**Finding the biaxial strain in the (001) plane that gives Co4RuSi10 (I4/mmm) the wanted density**

Task: find the biaxial strain in the (001) plane at which the density of Co4RuSi10 (I4/mmm) reaches 5.048 g/cm³, within 0.007 g/cm³. Calculations use PET-OMat-S in UPET 0.3.1. Runs are possible at -2, -1, 0, +1 and +2 % only.

Start at 0 %. Result: 5.135 g/cm³.

Current result: too high. From physics, stretching a crystal usually lowers its density. So the search moves to +1 %. Result: 5.091 g/cm³.

A linear estimate puts the target near +2.0 %. The run at +2 %, the nearest available, gives 5.044 g/cm³.

That meets the target of 5.048 g/cm³ within the tolerance. No further runs are needed.